## Finding the share of Ga replaced by Al that gives Ga8As7P (Cm) a target lattice parameter b

The target is a lattice parameter b of 4.0514 Å (within 0.0009 Å) for Ga8As7P (Cm). Calculations with PBE in CP2K 2026.2 locate the required share of Ga replaced by Al. The accessible settings are limited to 0, 25, 62.5, 75 and 100 %.

Starting from 75 %, the result is 4.0421 Å. Below target after one run, the search continues at 100 %, with a result of 4.0373 Å. A straight line through the last two runs reaches the target near 27 %. The nearest available setting, 25 %, gives 4.0511 Å. The result agrees with the target of 4.0514 Å within the tolerance, and the search is complete.